Aim: find among 11 crystals that contain gallium one whose formation energy is −0.460 eV/atom, within 0.020 eV/atom. Candidates are run one by one with PBEsol in VASP. The mean atomic mass is available for all the candidates, as follows.

\begin{tabular}{lrr}
\hline
candidate & structure & mean atomic mass (u) \\
\hline
Ga5AsP4 & Cm & 55 \\
GaIn3Sb4 & Pm-3m & 113 \\
Ga3In3Sb2As4 & P3m1 & 91 \\
AlGa2InAs4 & P-42m & 73 \\
GaIn2As3 & Cmcm & 87 \\
Ga2In2AsN3 & R3m & 61 \\
Al2Ga4SbAs3P2 & Cm & 62 \\
GaIn2N3 & Cm & 57 \\
Sc4GaIn2N7 & I4mm & 41 \\
ScGaIn2N4 & R-3m & 50 \\
MnCr3Ga2 & Amm2 & 58 \\
\hline
\end{tabular}

For crystals that contain gallium, earlier data show a higher formation energy mostly accompanying a higher mean atomic mass. That trend informs which candidate comes next.

1. Starting with Ga5AsP4: −0.383 eV/atom.
2. Since that is too high, ScGaIn2N4 is run next for its lower mean atomic mass (50 u). It gives −0.451 eV/atom.

That is the one. Two runs in all.